Which of 8 crystals of space group Cm has a band gap of 0.70 eV, within 0.10 eV? The band gap is calculated with HSE06@PBE in GPAW 26.7.0 for one candidate at a time. The geometries had been optimized with r2SCAN+rVV10 prior to the calculations reported here. The table below lists each candidate together with its mean atomic mass, which is known beforehand.

| candidate | mean atomic mass (u) |
|---|---|
| MgPbSe2 | 97.4 |
| ZnPbSe2 | 107.6 |
| MoTeSe | 100.8 |
| PtSn2Se3S3 | 85.1 |
| Ge2Sb4Te5Se3 | 107.7 |
| W4Te7Se | 142.3 |
| AlB2N3 | 15.1 |
| Al3B4N7 | 15.9 |

Within crystals of space group Cm, earlier results link a higher mean atomic mass to a smaller value of band gap in most cases. The candidates are chosen accordingly.

The first candidate is AlB2N3, with a band gap of 3.64 eV.

This result is too high, so the next candidate has a higher mean atomic mass: ZnPbSe2, with 107.6 u. It gives 0.99 eV.

A straight line through the previous two results reaches the target at a mean atomic mass of about 117.7 u. Calculating Ge2Sb4Te5Se3, the closest remaining candidate at 107.7 u, gives 0.65 eV.

With this result the search for a crystal matching 0.70 eV is complete.